Tuning the volume per atom of SiGe3O8 (C2/m) by share of Ge replaced by Sn

Using SevenNet with SevenNet-l3i5+D3(BJ), we searched for the share of Ge replaced by Sn that brought the volume per atom of SiGe3O8 (C2/m) to 9.8 Å³, within a tolerance of 0.1 Å³. Only the settings 0, 33.3, 66.7 and 100 % were available for the calculations.

The search began at 100 %, which gave 11.1 Å³.

An extreme setting was used first, and its result was too high. This left settings on one side only. Of these, 33.3 % was calculated next, with a result of 9.8 Å³.

This met the target of 9.8 Å³ within the tolerance, completing the search after two runs.